Selecting among films that contain oxygen by electron affinity

For 14 films that contain oxygen, the electron affinity is calculated with WC in SIESTA, candidate by candidate, until one reaches 5.278 eV within 0.100 eV. These calculations start from structures relaxed with another method, PBE.

Earlier calculations give the band gap of each candidate, listed below.

```
candidate        crystal structure    film  band gap (eV)
ZnSnO3(0001)                   R-3  19.1 Å          1.534
Bi4PClO4(010)                 C2/m   3.9 Å          1.124
Ba2ZnMoO6(110)               Fm-3m  11.6 Å          1.887
LaAlO3(100)                 I4/mcm   5.4 Å          3.747
ZrO2(100)                 P4_2/nmc   5.4 Å          2.621
LaNbSi2O8(100)               I-4m2   3.5 Å          1.140
VMnO4(100)                  Pmn2_1   5.7 Å          0.423
La2LuYO6(11-20)               P3m1   3.8 Å          3.136
AlInCdO4(11-20)                R3m   5.0 Å          0.837
ZrGeO4(010)                 P2_1/m   7.4 Å          3.193
MgZnO2(11-20)                 P3m1   8.2 Å          2.144
NaCuO2(010)                   C2/m   8.3 Å          0.487
HfO2(100)                 P4_2/nmc  10.8 Å          3.708
AlInCu2O4(010)                C2/m   4.6 Å          0.430
```

In films that contain oxygen, the electron affinity is mostly smaller when the band gap is larger, as earlier results show. The search uses this trend to pick candidates. For MgZnO2(11-20), the first candidate, the result is 3.377 eV. To raise the result, the search moves to a smaller band gap, choosing NaCuO2(010) (0.487 eV). Its result is 3.532 eV. The result lies below the target. Next is VMnO4(100), whose band gap of 0.423 eV is smaller, and the calculation gives 5.280 eV. This crystal is the one that was looked for, and the search ends after three runs.